This section searches 8 films with (110) faces for one with an ionisation energy of 4.3 eV within 0.1 eV. Each candidate's ionisation energy is calculated in turn with r2SCAN, using VASP. The geometries used here are not relaxed with the same method as the properties. They come from an earlier relaxation with PBE.

The candidates and their band gap, as obtained in earlier calculations, are tabulated below.

| candidate | crystal structure | film | band gap (eV) |
|---|---|---|---|
| PbTe(110) | rock salt | 4.6 Å | 1.40 |
| CdS(110) | zinc blende | 18.7 Å | 1.74 |
| CuInS2(110) | I-42d | 3.9 Å | 1.62 |
| HfSiO4(110) | I4_1/amd | 9.4 Å | 4.92 |
| Si5Te2S8(110) | – | 10 Å, Te at the surface | 1.88 |
| Sc3In2N5(110) | I4/mmm | 9.2 Å | 1.00 |
| InP(110) | zinc blende | 6.3 Å | 0.96 |
| Rb2BrCl(110) | P4/mmm | 14.5 Å | 4.66 |

Previous results show a tendency, within films with (110) faces, for a larger band gap to go with a higher ionisation energy. This informs the order in which candidates are examined.

Rb2BrCl(110) is taken first, and its ionisation energy is 5.7 eV.

The result lies above the target. The next choice, Si5Te2S8(110), has a smaller band gap of 1.88 eV and gives 6.0 eV.

Contrary to expectation, Si5Te2S8(110) takes the value further from the target, which shows that the band gap does not determine everything. The search goes on. Since the result is above the target, Sc3In2N5(110) is chosen next for its smaller band gap of 1.00 eV. Its result is 4.3 eV.

This meets the target of 4.3 eV to within tolerance, and the search among the crystals ends.